**LaScB2O6 (R-3): finding the strain along [11-20] under uniaxial stress that gives a chosen transverse strain**

This section determines the strain along [11-20] under uniaxial stress at which LaScB2O6 (R-3) attains a transverse strain of -0.27 %, with a tolerance of 0.06 %. All runs use PBEsol in VASP. Runs are possible at -1.5, -0.75, +0.75 and +1.5 % and at no other setting.

At -0.75 %, the calculation yields 0.31 %. At this stage the value is too high. Because a crystal that is stretched in one direction usually shrinks across it, the search moves to +0.75 %. The result is -0.30 %. This value is close enough to the target of -0.27 %. No further run is needed.